We want to find, among 13 crystals of four elements, one with a band gap of 5.15 eV (within 0.20 eV). Each candidate is calculated in turn using PBE0 in the unnamed code. Before these calculations, the structures had been relaxed with a different method, r2SCAN.

Here is the mean atomic mass of every candidate, which is already available.

```
candidate,structure,mean atomic mass (u)
Sr2ZrTiO6,Fm-3m,41.03
MgZn2Se2S,P3m1,57.51
BaSrZr2O6,Fm-3m,50.34
K2La2Si3O10,I4/mmm,35.31
Zn2SiGeSb4,I-4,89.81
Ba3Ti2SnO9,Cmmm,51.36
Ba3HfTi2O9,Cmmm,55.35
Ba3ZrTi2O9,Amm2,49.53
GaIn2Ag3S6,C2/m,67.94
Zn6Te3Se2S,P3m1,80.42
GeBi2Te3Se,Imm2,136.05
Ba4Zr3SnO12,P4/mmm,56.68
GaInBiAs,R3m,117.11
```

Earlier results for crystals of four elements suggest that a higher mean atomic mass usually goes with a smaller band gap, and we use that to guide the choice.

Starting with GaInBiAs, the calculated band gap is 0.00 eV. That is too low, so the next candidate should have a lower mean atomic mass: K2La2Si3O10, with 35.31 u. It gives 5.06 eV. That is within tolerance, so this crystal is the answer to the search.